**CdAgIrSn (P2_1): the biaxial strain in the (100) plane required for a prescribed strain normal to the plane**

Calculations at the PBE level in VASP were used to locate the biaxial strain in the (100) plane at which CdAgIrSn (P2_1) attains a strain normal to the plane of −0.57 %, to within 0.10 %. Runs can be carried out only at -1.6, -0.8, +0.8 and +1.6 %, with no intermediate settings.

We began at +1.6 %, which yields −1.18 %.
It is known that a crystal that is stretched in a plane usually gets thinner across it. As the value reached so far is too low, the search moves to the side this points to, where +0.8 % gives −0.59 %.
The value is within the tolerance, which ends the search.